The task is to find which of 11 crystals that contain silicon has an effective hole mass of 0.682 mₑ, within 0.060 mₑ. The effective hole mass is calculated for one candidate at a time, with PBEsol in VASP.

From earlier calculations, the band gap of each candidate is already known, and the values are listed below.

```
candidate,structure,band gap (eV)
Si7Ge,R3m,0.42
ZnAl6SiN8,Pm,2.75
CdSi2SnO6,C2/c,2.99
SrSi2PbO6,P4/mmm,1.77
Mg3ZnSi4As8,P1,1.05
Ca2SiGeO6,Fm-3m,2.10
SiSn2N4,P2_1/m,1.08
Si3Ge11,R3m,0.34
ZnSiO3,Pnma,3.73
HfSi3PbO9,P-6c2,3.70
MnSiN2,Pna2_1,1.32
```

Among crystals that contain silicon, a larger band gap has mostly gone together with a larger effective hole mass in earlier results. This trend, which we apply only within crystals that contain silicon, guides our choice.

The first candidate is HfSi3PbO9, whose effective hole mass comes out at 1.111 mₑ. Since the result is above the target, we turn to a crystal with a smaller band gap, namely ZnAl6SiN8 (2.75 eV). It gives 1.123 mₑ. The result for ZnAl6SiN8 does not follow the expected trend and lies further from the target. So the band gap is not all that counts, and the search goes on. Since the result is above the target, we turn to a crystal with a smaller band gap, namely SrSi2PbO6 (1.77 eV). It gives 0.672 mₑ. This is the crystal we were looking for, so the search ends here after three runs.